The task in this entry is to find, among 11 crystals of three elements, one whose minimum optical phonon frequency is 109.1 cm⁻¹ within 5.0 cm⁻¹. Each candidate is calculated separately with r2SCAN+D4 in the unnamed plane-wave code.

The mean atomic mass of each candidate is already known and is listed below.

| candidate | structure | mean atomic mass (u) |
|---|---|---|
| GaInN2 | P-4m2 | 53.1 |
| Rb4Br3Cl | Im-3m | 77.1 |
| AlBiO3 | R-3 | 56.8 |
| LiAlSe2 | I-42d | 48.0 |
| MgBe2N2 | P-3m1 | 14.1 |
| GaCuSe2 | I-42d | 72.8 |
| In3AsP2 | I-4m2 | 80.2 |
| RbZnF3 | cubic perovskite | 41.6 |
| Ga2AsP | P3m1 | 61.3 |
| SrMg2O3 | Immm | 30.7 |
| AlGaO3 | R-3 | 28.9 |

I choose candidates with the help of earlier results for crystals of three elements: in these, the mean atomic mass and the minimum optical phonon frequency mostly move in opposite directions, so a higher mean atomic mass points to a lower minimum optical phonon frequency.

A first calculation, for GaInN2, gives a minimum optical phonon frequency of 151.2 cm⁻¹. That is too high, so I turn to a crystal with a higher mean atomic mass: Ga2AsP, whose mean atomic mass is 61.3 u. It gives 55.2 cm⁻¹. The linear estimate through the last two points is a mean atomic mass of 56.7 u. The nearest candidate still open is AlBiO3, with 56.8 u. The result is 110.7 cm⁻¹. So this is the crystal the search was meant to find.